A search of crystals of space group R3m that contain tin for a given density of states near the Fermi level

The target is a density of states near the Fermi level of 0.354 states/eV per atom, within 0.030 states/eV per atom, among 13 crystals of space group R3m that contain tin. Calculations with SCAN in VASP were done for one candidate at a time. All structures had first been relaxed with PBEsol, and these relaxed structures were then used for the calculations. For each candidate, the known mean atomic mass is shown in the table below.

```
candidate   mean atomic mass (u)
Sn2C3                       54.7
AgPd3Sn                    109.2
Cr2Pt2SnSb                 122.4
Pt2Re2SnSb                 167.2
Si3Sn2C3                    44.7
CdSnTeSe                   109.4
GeSn5C4                     71.4
Si3Sn2Pb3                  117.9
Si3GeSn                     55.1
GeSn3C4                     59.6
Ga3AgSn                     87.1
SiSn                        73.4
SiGe5Sn2                    78.6
```

The choice of candidates was guided by earlier results for crystals of space group R3m that contain tin, in which a higher mean atomic mass is mostly accompanied by a higher density of states near the Fermi level.

1. The search started with Cr2Pt2SnSb, giving a density of states near the Fermi level of 0.809 states/eV per atom.
2. Since the result is too high, I moved to GeSn3C4, whose mean atomic mass is lower at 59.6 u, and this gives 0.164 states/eV per atom.
3. The last two results give a linear estimate of about 78.1 u for the mean atomic mass. Among those left, SiGe5Sn2 comes nearest at 78.6 u, and its result is 0.132 states/eV per atom.
4. Contrary to the rule of thumb, SiGe5Sn2 is further from the target, so other factors besides the mean atomic mass must play a part. The search continues. Since the result is too low, I moved to AgPd3Sn, whose mean atomic mass is higher at 109.2 u, and this gives 0.841 states/eV per atom.
5. Based on a straight line through the last two results, the mean atomic mass needed is about 88.2 u. The closest remaining candidate is Ga3AgSn (87.1 u), giving 0.336 states/eV per atom.

This lies close enough to the target of 0.354 states/eV per atom, so the search ended with this crystal after five runs.